Using revPBE+D3(BJ) in CP2K, we look for the biaxial strain in the (0001) plane that brings the in-plane stress of La (hcp) to 0.355 GPa, with a tolerance of 0.080 GPa. The available settings are limited to -1.6, -0.8, +0.8 and +1.6 %.

Our first try is at +1.6 %, which gives 0.760 GPa.

Our current value is too high, and more stretching needs more tensile stress. The search therefore moves to +0.8 %, which gives 0.400 GPa. This is close enough to the target, and no further runs are needed.